## Finding the pressure that gives MnFeNi6 (P4/mmm) the required maximum atomic spin moment

This search finds the pressure that brings the maximum atomic spin moment of MnFeNi6 (P4/mmm) to 3.11 μB, with a tolerance of 0.01 μB. All runs were done with PBEsol in VASP 6.6.1. For this question, the choice is limited to 0, 2.5, 5 and 10 GPa, since those are the only settings at which runs are possible.

We start at 0 GPa. This gives 3.18 μB.
Starting from an extreme setting, the first result was too high. Settings on that side are exhausted by definition, so we move inward to 2.5 GPa. The result there is 3.15 μB.
Fitting a straight line to the last two runs gives about 5.8 GPa. The nearest available setting, 5 GPa, yields 3.11 μB.
This is acceptably close to the target of 3.11 μB, so the search is complete.